### Screening crystals of space group R-3m by effective electron mass

The search covers 13 crystals of space group R-3m and looks for an effective electron mass of 0.648 mₑ ± 0.030 mₑ. Each candidate gets its own r2SCAN calculation in GPAW.

Each candidate already has a calculated minimum direct gap. The values are these:

| candidate | minimum direct gap (eV) |
|---|---|
| ScGaN2 | 3.322 |
| LuAgO2 | 3.304 |
| B6P | 2.744 |
| NaAuBr2 | 1.444 |
| Cs2LiInCl6 | 3.968 |
| LaTlSe2 | 2.567 |
| InCuO2 | 1.162 |
| ScAgF4 | 2.985 |
| TaCuN2 | 1.005 |
| K2SrC2O6 | 4.504 |
| InAgO2 | 1.497 |
| Sr2HgB2O6 | 2.042 |
| LaTlS2 | 2.870 |

Earlier results on crystals of space group R-3m guide the selection. Where the minimum direct gap is larger, the effective electron mass is mostly larger as well.

We start with Sr2HgB2O6. Its effective electron mass comes out as 0.389 mₑ. The result falls short of the target. We move to a larger minimum direct gap and pick ScAgF4 (2.985 eV), which gives 0.645 mₑ. This crystal meets the target of 0.648 mₑ. The search ends after two runs.